# Determination of the biaxial strain in the (100) plane required for a target effective hole mass in TiSi2O6 (C2)

The effective hole mass of TiSi2O6 (C2) was calculated with VASP 6.6.1 at the r2SCAN level for several values of the biaxial strain in the (100) plane, until a value of 2.61 mₑ was reached within 0.01 mₑ. The structures used here were obtained from a preceding relaxation with PBEsol. Only the settings -1, -0.5, 0, +0.5 and +1 % could be sampled in the calculations.

A value of 2.71 mₑ resulted from the initial run at 0 %. The value was too high. To establish the direction of the change, a further run was carried out at -0.5 %, which gave 2.75 mₑ. A linear estimate from the previous two runs suggests +1.25 %. Accordingly, +1 % was chosen as the nearest available setting, yielding 2.61 mₑ. This result agrees with the target within the tolerance, so that no further runs were required.

A complete list of the runs, given in the order of execution, is provided in the table below.

```
strain (%),hole mass (mₑ)
0,2.71
-0.5,2.75
1,2.61
```